## Determination of the strain along [100] under uniaxial stress that yields a target volume per atom in IrCS4 (P2_1/c)

This study seeks the strain along [100] under uniaxial stress that brings the volume per atom of IrCS4 (P2_1/c) to 17.76 Å³, within 0.02 Å³, by means of PBEsol calculations with Quantum ESPRESSO. The set of settings at which runs were possible comprises -1.5, -0.75, 0, +0.75 and +1.5 % and no others.

The first run, at +0.75 %, gives 17.65 Å³. The value obtained so far is too low. Since stretching a crystal usually gives it more volume, the next run used +1.5 %, which gave 17.77 Å³. The value thus meets the target of 17.76 Å³ within the stated tolerance, and the search ends here after two runs. An interpolation between the calculated points places exactly 17.76 Å³ at about +1.438 %.